Setting the band gap of YTaSi2O8 (I-4m2) by varying the strain along [100] under uniaxial stress

Our question concerns YTaSi2O8 (I-4m2): which strain along [100] under uniaxial stress yields a band gap of 3.44 eV within 0.01 eV? We proceed by running PBE calculations in ABINIT. Calculations are available only at -2, -1, 0, +1 and +2 %, so the answer has to be one of these settings.

The first run, at 0 %, gives 3.39 eV. We are below the target, but one result is not enough to fix the direction. A run at -1 % gives 3.41 eV. The linear estimate from the last two runs is about -2.5 %. The nearest setting we can use is -2 %, giving 3.44 eV. We have thus reached 3.44 eV within the tolerance, and the search finishes here.